Finding the pressure that gives NaLiMn4S8 (F-43m) a chosen volume per atom

For NaLiMn4S8 (F-43m), we look for the pressure that gives a volume per atom of 15.046 Å³, to within 0.100 Å³. Each run is a PBEsol calculation in VASP. Only the settings 0, 5, 10 and 15 GPa are open to calculation, and no values in between can be tried.

Starting at 0 GPa, we find 17.329 Å³. So far the value is too high. Physics gives a clear hint here: pressure lowers the volume per atom. Following that hint, we move to 10 GPa and obtain 15.585 Å³. A straight line through the last two runs reaches the target at about 13.1 GPa. The nearest setting available is 15 GPa, which gives 14.979 Å³. This is within the tolerance, and the search ends here after three runs.

For reference, every run from the steps above is collected in the following table, in the order in which it was made.

```
pressure (GPa)  volume per atom (Å³)
0                             17.329
10                            15.585
15                            14.979
```